**Searching crystals of space group Pm for a chosen formation energy**

In this example, the question is which of 13 crystals of space group Pm has a formation energy of −0.2458 eV/atom, within 0.0500 eV/atom. We calculate the formation energy for one candidate at a time, using rev-vdW-DF2 in VASP.

From earlier calculations we already know the mean nearest-neighbour distance of each candidate. The table lists them.

| candidate | mean nearest-neighbour distance (Å) |
|---|---|
| BiSbTe2Se | 2.96 |
| Hg4SeS3 | 2.42 |
| WSiP2O8 | 1.66 |
| Sn2TeSe2S | 2.72 |
| WMoTeS3 | 2.46 |
| WTeSe | 2.61 |
| ReMo3Te4Se4 | 2.60 |
| Ga4Ag4Se7S | 2.45 |
| W4Te7S | 2.66 |
| Ga4In4Se7S | 2.53 |
| Ge2Sn2Se3S | 2.61 |
| CdSnO2 | 2.14 |
| HfTiSe2S2 | 2.50 |

Among crystals of space group Pm, those with a larger mean nearest-neighbour distance have mostly shown a higher formation energy in earlier results. That rule guides the choice here.

First on the list is WMoTeS3, which gives a formation energy of −0.7636 eV/atom. Because the result is too low, we choose Sn2TeSe2S, whose mean nearest-neighbour distance of 2.72 Å is larger. Its result is −0.3006 eV/atom. This is too low, so a crystal with a larger mean nearest-neighbour distance is taken next: BiSbTe2Se, with 2.96 Å. It gives −0.2233 eV/atom. That value is close enough to the target of −0.2458 eV/atom, and this crystal is the one the search was after. It took three runs.